# GeSb2Te2Se2 (single layer): which strain along a shortest lattice vector under uniaxial stress gave the minimum direct gap we were after

The question was at which strain along a shortest lattice vector under uniaxial stress the minimum direct gap of GeSb2Te2Se2 (single layer) would reach 0.404 eV, within 0.004 eV, and we answered it with LDA calculations in GPAW. The geometries came from an earlier relaxation with rVV10. Only the settings -1.5, -0.75, 0, +0.75 and +1.5 % are admissible for the calculations.

The first run, at 0 %, gave 0.457 eV. That was too high, and from one run we could not tell which way to move, so we ran a second one at -1.5 %. It gave 0.483 eV. The result moved away from the target, so +0.75 %, on the other side, came next. It gave 0.430 eV. A straight line through the last two runs reached the target at about +1.85 %. The nearest setting available was +1.5 %, and it gave 0.402 eV. So +1.5 % did it, with 0.402 eV.